For 16 crystals that contain aluminium, the question is which one reaches a formation energy of -0.57 eV/atom within 0.02 eV/atom. One candidate after another is calculated with LDA, using GPAW 26.7.0.

Earlier calculations give the mean nearest-neighbour distance of each candidate, as listed below.

```
candidate     structure  mean nearest-neighbour distance (Å)
AlGa2As2P          Imm2                                2.386
AlMo            WC type                                2.720
TiTaAl4            Amm2                                2.684
NaAlSi           P4/nmm                                2.710
Al2InSb2As         Imm2                                2.584
InAlSb2           P-4m2                                2.682
TaAl3            I4/mmm                                2.686
AlAu2            I4/mcm                                2.657
Al2CuIr          P4/mmm                                2.560
GaAl3N4            P3m1                                1.892
Al3Mo2           I4/mmm                                2.619
AlGa2InSbAs3         Cm                                2.480
Zn3Al3As2PS3         Cm                                2.321
Ta4AlGeC2         P-6m2                                2.306
AlCuSeS             R3m                                2.250
Al5Ir              Pmmm                                2.641
```

For crystals that contain aluminium, earlier results indicate that the formation energy is mostly higher where the mean nearest-neighbour distance is larger. This trend guides the choice.

The first candidate is AlGa2As2P, with a calculated formation energy of -0.40 eV/atom.

This is too high, so a crystal with a smaller mean nearest-neighbour distance comes next: AlCuSeS, whose mean nearest-neighbour distance is 2.250 Å. It gives -0.71 eV/atom.

A linear estimate puts the target at a mean nearest-neighbour distance of about 2.311 Å. Of the remaining crystals, Ta4AlGeC2 is nearest, at 2.306 Å, and it yields -0.57 eV/atom.

With this value inside the tolerance, the search is complete after three runs.